Which of the crystals of space group P3m1 reaches a wanted band gap

Which of 12 crystals of space group P3m1 has a band gap of 2.81 eV, within 0.10 eV? I calculate the band gap with HSE06 in VASP 6.6.1, one candidate at a time. Before these calculations, the structures were relaxed with r2SCAN.

For all candidates, the mean atomic mass is known in advance:

| candidate | mean atomic mass (u) |
|---|---|
| TaCrWN3 | 76 |
| In3P2N | 70 |
| AlB2N3 | 15 |
| CdHg2Te2Se | 141 |
| Si11C | 27 |
| GaIn5Sb6 | 115 |
| Ga3P2N | 48 |
| SiGe3 | 61 |
| Al5InSb4As2 | 74 |
| Al3P2N | 26 |
| KYMgH6 | 18 |
| Ga6SbAs3P2 | 69 |

Among crystals of space group P3m1, those with a higher mean atomic mass have mostly shown a smaller band gap in earlier results. I relied on this when selecting candidates.

Starting with Si11C, I obtain a band gap of 0.00 eV.

To bring the value up, I pick AlB2N3, with a lower mean atomic mass (15 u), and get 4.41 eV.

A linear estimate gives a mean atomic mass of about 19 u. The nearest remaining candidate is KYMgH6 with 18 u, and its result is 2.80 eV.

So this crystal is the one I was looking for, found after three runs.